The task is to find which of 15 crystals of space group P4/nmm has a maximum zone-centre phonon frequency without LO shift of 203.56 cm⁻¹, within 10.00 cm⁻¹. The maximum zone-centre phonon frequency without LO shift is computed with SevenNet-0 in SevenNet 0.13.0, one candidate at a time.

The table below lists the volume per atom of each candidate, taken from earlier calculations.

| candidate | volume per atom (Å³) |
|---|---|
| TaNbN | 13.40 |
| ThSbTe | 30.17 |
| Sb2POF | 17.84 |
| CaAgOF | 14.51 |
| LiBeAs | 14.55 |
| InAuSn | 25.65 |
| LiPd2Sn2 | 22.02 |
| BaZnNF | 16.79 |
| PrAl2Ag2 | 20.96 |
| CoNiPt | 12.56 |
| YAlPt2P | 18.58 |
| SrAgOF | 16.18 |
| La2PN | 23.81 |
| PdRuGe | 15.27 |
| BaSrHfTiO6 | 13.67 |

In earlier results for crystals of space group P4/nmm, candidates with a larger volume per atom mostly showed a lower maximum zone-centre phonon frequency without LO shift. That trend guides the selection here. Starting with CoNiPt, we obtain 277.44 cm⁻¹. To bring the value down toward the target, we try a larger volume per atom. LiBeAs, at 14.55 Å³, gives 490.57 cm⁻¹. LiBeAs went the wrong way, contrary to the rule of thumb. Clearly the volume per atom does not decide everything here, and we carry on. To bring the value down toward the target, we try a larger volume per atom. LiPd2Sn2, at 22.02 Å³, gives 205.55 cm⁻¹. That meets the requirement, and this crystal is the one the search was after. The search took three runs.